**A search through crystals of four elements for a wanted formation energy**

In this section I try to find which of 8 crystals of four elements has a formation energy of -0.448 eV/atom to within 0.090 eV/atom, calculating the formation energy of one candidate after another with PBEsol in CP2K. The mean nearest-neighbour distance of each candidate is already known from earlier calculations and is listed in the table below.

| candidate | structure | mean nearest-neighbour distance (Å) |
|---|---|---|
| Ca2TiRuO6 | I4/m | 2.04 |
| Hf2SiSnO8 | Immm | 1.92 |
| PdPt3Si3Ge | Pm | 2.44 |
| Y2TaAs3O | Immm | 2.46 |
| Ga2InSb2As | I-4m2 | 2.63 |
| Ni3PdSi3Ge | Pm | 2.31 |
| V2SiS2N2 | P-6m2 | 2.07 |
| Al10GaInAs12 | Amm2 | 2.48 |

For crystals of four elements, earlier results indicate that a larger mean nearest-neighbour distance usually goes together with a higher formation energy. This helped in deciding which candidate to try. I started with Y2TaAs3O, and its formation energy comes out as -1.314 eV/atom. As this is too low, a crystal with a larger mean nearest-neighbour distance was needed, so Ga2InSb2As (mean nearest-neighbour distance of 2.63 Å) came next and gave -0.101 eV/atom. Because the last result is too high, Al10GaInAs12 was taken next, as its mean nearest-neighbour distance of 2.48 Å is smaller, and the calculation gives -0.385 eV/atom. This value is sufficiently close to the target, so this crystal is the one the search was aiming for.